This entry determines, by MACE-MPA-0 calculations in MACE 0.3.16, the biaxial strain in the (001) plane at which TiMoS3 (P2_1/m) attains a density of 4.80 g/cm³ within 0.01 g/cm³. For this question I am restricted to runs at -2.25, -1.5, -0.75 and 0 %.

I start at 0 % and obtain 4.69 g/cm³. With the value too low at this point, I use the fact that stretching a crystal usually lowers its density. Accordingly I run −1.5 % next, which gives 4.79 g/cm³. This result lies close enough to 4.80 g/cm³, and the search ends after two runs.